### Selecting one of the crystals of three elements by its band gap

The task is to find, among 13 crystals of three elements, one with a band gap of 1.4 eV ± 0.2 eV. Candidates are calculated one after another with r2SCAN in VASP 6.6.1. All calculations start from structures that were relaxed earlier with PBEsol. The table gives the known mean atomic mass of all candidates.

| candidate | structure | mean atomic mass (u) |
|---|---|---|
| Sc2InN3 | P-3m1 | 41.13 |
| CoNiRu | P3m1 | 72.90 |
| Al7InN8 | P4/mmm | 25.98 |
| Pt2SiGe | Pmc2_1 | 122.72 |
| GaBAs2 | P-4m2 | 57.59 |
| Si3Ge5Sn2 | R3m | 68.48 |
| Ca2Nb2O7 | Fd-3m | 34.36 |
| Hf3WO8 | C222 | 70.61 |
| Mg5ZnO6 | C2/m | 23.57 |
| CrWO4 | P-42_1m | 49.97 |
| GeSn3O8 | C2/m | 46.40 |
| Mn3AgN | P-4m2 | 57.34 |
| KClO4 | I4_1/a | 23.09 |

For crystals of three elements, earlier results suggest that the mean atomic mass and the band gap mostly move in opposite directions. Candidates with a higher mean atomic mass are therefore expected to have a smaller band gap. Starting with Mn3AgN, the calculated band gap is 0.0 eV. The value is too low, so the search turns to a lower mean atomic mass: Sc2InN3, at 41.13 u, gives 1.4 eV. This value satisfies the tolerance, and the search among the crystals stops with this one.